Among 12 crystals of space group R-3m, I searched for one with a band gap of 1.423 eV, within 0.200 eV. The calculations used r2SCAN+D4 in the unnamed code, one candidate per run. Each candidate's formation energy is known from earlier calculations, as follows:

| candidate | formation energy (eV/atom) |
|---|---|
| Ag2Bi2SeS3 | −0.364 |
| CsS2O6 | −0.757 |
| Zn2GaIn3O8 | −1.840 |
| CsTe2O6 | −1.333 |
| AlCuO2 | −2.046 |
| CdCl2 | −1.418 |
| Sb2Se3 | −0.269 |
| NaAlO2 | −2.823 |
| GaCuO2 | −1.543 |
| LaCuO2 | −2.513 |
| GaIn3Cd2O8 | −1.767 |
| Sb2Te3 | −0.132 |

Earlier results for crystals of space group R-3m show that those with a higher formation energy mostly have a smaller band gap. I used that to choose among the candidates.

I started with LaCuO2, which gives 2.745 eV.

That is too high. So the next candidate has a higher formation energy: GaIn3Cd2O8, at −1.767 eV/atom. It gives 1.646 eV.

A straight line through the last two results puts the target at a formation energy of about −1.616 eV/atom. GaCuO2 comes nearest among those left, at −1.543 eV/atom. It gives 1.340 eV.

That matches the target of 1.423 eV. The search ends with this crystal, after three runs.